## Pressure as a handle on the volume per atom of AlInO3 (cubic perovskite)

Task: find the pressure at which the volume per atom of AlInO3 (cubic perovskite) reaches 10.182 Å³, within 0.020 Å³. Each trial is a PBE calculation in SIESTA. Keep in mind that calculations are possible at 0, 3, 6 and 9 GPa only.

The first run, at 0 GPa, gives 10.352 Å³. So far the result is too high, and it is known that pressure lowers the volume per atom. The search therefore continues with 6 GPa and obtains 10.036 Å³. Taking a straight line through the last two points, the target falls at about 3.2 GPa. Running at the nearest setting, 3 GPa, gives 10.185 Å³. This result lies within the tolerance, and the search ends here.

To summarise, the next table shows all of these runs in the order they were performed.

| pressure (GPa) | volume per atom (Å³) |
|---|---|
| 0 | 10.352 |
| 6 | 10.036 |
| 3 | 10.185 |